At what pressure does the density of In6Se7 (P2_1/m) come to 6.339 g/cm³, within 0.010 g/cm³? I answered this with PBEsol calculations in VASP. For this part of the report, the only settings that could be modelled were 0, 0.5, 1 and 1.5 GPa.

At 0 GPa, the first calculation gives 6.262 g/cm³. It is known that pressure raises the density. As the result up to this point was too low, this pointed towards 1 GPa, which gave 6.410 g/cm³. A linear estimate based on the last two runs gives about 0.52 GPa. The nearest available setting is 0.5 GPa, and there the result is 6.338 g/cm³. The result is within the tolerance of the target, so the search finished after three runs.